## Choice of a crystal with a prescribed shear modulus from crystals of space group C2/m that contain silver

Which of 13 crystals of space group C2/m that contain silver comes to a shear modulus of 35.1 GPa, within 2.0 GPa? Calculations with PET-OMat-S in UPET 0.3.1, made one candidate at a time, answer this.

For each candidate, the volume per atom was already available from earlier calculations. These values are as follows.

| candidate | volume per atom (Å³) |
|---|---|
| Ta4Co7Ag | 13.3 |
| Ni3Ag2Sn2 | 17.5 |
| Ni5Ag2 | 12.7 |
| Na7Ag2P3 | 37.3 |
| LiNiAgTe2 | 25.6 |
| Ag3W5 | 16.6 |
| Al2NiAg | 14.6 |
| CsYAg8 | 27.3 |
| Al5Cu4Ag | 14.8 |
| Co2Cu4Ag | 12.5 |
| LiMgAgTe2 | 29.5 |
| NiCu3Ag2 | 13.6 |
| Nb5Ag3 | 18.2 |

In earlier results for crystals of space group C2/m that contain silver, those with a larger volume per atom mostly had a lower shear modulus. I relied on this when choosing the next candidate.

A first calculation for Ni3Ag2Sn2 gave 18.6 GPa. This is too low, so I turned to a crystal with a smaller volume per atom: Ni5Ag2, whose volume per atom is 12.7 Å³. It gave 42.9 GPa. I estimated the required volume per atom at about 14.2 Å³ with a straight line through the last two points. Al2NiAg, at 14.6 Å³, was the closest match left and gave 34.8 GPa. This crystal is the one that was sought, and the search ended after three runs.